### Search over pressure for the minimum direct gap of AlGaIn2P4 (R3m)

Task: find the pressure at which the minimum direct gap of AlGaIn2P4 (R3m) reaches 1.389 eV, within 0.007 eV. Calculations with r2SCAN+D3(BJ) in VASP. Runs are available only at 0, 1, 2 and 3 GPa.

At 0 GPa: 1.295 eV.

Result of the first run is below the target. That run already sat at the limit of the range, so the search can only move one way. 2 GPa gives 1.386 eV.

This is within the tolerance around the target of 1.389 eV, so the search ends here after two runs.